Matching a prescribed volume per atom within a set of crystals of space group P-4m2

Calculations with PBE in VASP are used, one candidate at a time, to find which of 8 crystals of space group P-4m2 has a volume per atom of 13.10 Å³ to within 0.50 Å³.

Listed below is the mean atomic mass of each candidate, which is already known.

| candidate | mean atomic mass (u) |
|---|---|
| SrCa3Hg2Sn2 | 105.81 |
| GaIn5P6 | 69.14 |
| La2CuIrSb4 | 127.58 |
| Fe2Pd3Pt3 | 127.02 |
| La2MoSbSe2 | 108.91 |
| PbC3 | 60.81 |
| Dy4Ni3Bi8 | 166.53 |
| AlBSb2 | 70.33 |

Within crystals of space group P-4m2, earlier results show that the volume per atom is mostly larger where the mean atomic mass is higher. This tendency guides the selection.

A first calculation for La2CuIrSb4 yields 25.55 Å³. With the value too high, PbC3 follows, having a lower mean atomic mass of 60.81 u. It gives 12.29 Å³. According to a linear estimate from the last two results, the target lies at a mean atomic mass of about 64.89 u. Among those left, GaIn5P6 is nearest (69.14 u) and gives 25.47 Å³. After three runs, the search ends without a match. Going by the results so far and the rule that guided the search, the wanted crystal should have a mean atomic mass between 60.81 u and 69.14 u, yet none of the untried candidates falls in that range. The closest result was that of PbC3, with 12.29 Å³.